**Setting the volume per atom of AlGa3In2N6 (Pm) through the biaxial strain in the (001) plane**

Using PET-OMat-S in UPET, I looked for the biaxial strain in the (001) plane that brings the volume per atom of AlGa3In2N6 (Pm) to 13.128 Å³, to within 0.030 Å³. Keep in mind that we can run it at -1.5, -0.75, 0, +0.75 and +1.5 %, and at no other setting.

The first run, at 0 %, gave 12.960 Å³. The value so far is too low. Since stretching a crystal usually gives it more volume, the next setting belongs on the side that corrects this, so I tried +0.75 %, which gives 13.119 Å³. That meets the target within the tolerance, so there was no need to go further. In all, the search used two runs.